For AlIn2N3 (Cmc2_1), the biaxial strain in the (100) plane is varied until the minimum direct gap is 1.521 eV within 0.020 eV. Each run is an HSE06@PBE calculation in GPAW 26.7.0. Geometries come from an earlier relaxation with PBEsol. We can run at 0, +0.75, +1.5 and +2.25 %, nothing in between.

Starting at +2.25 %: 1.422 eV. Since the first run was at the end of the range and already came out too low, the search can move in one direction only. +0.75 % gives 1.639 eV. A linear estimate from the last two runs points to about +1.57 %. The closest available setting, +1.5 %, gives 1.532 eV. Target reached within the tolerance after three runs, so no further runs are needed.

The runs, in the sequence they were carried out:

```json
[
  {"strain (%)": 2.25, "minimum direct gap (eV)": 1.422},
  {"strain (%)": 0.75, "minimum direct gap (eV)": 1.639},
  {"strain (%)": 1.5, "minimum direct gap (eV)": 1.532}
]
```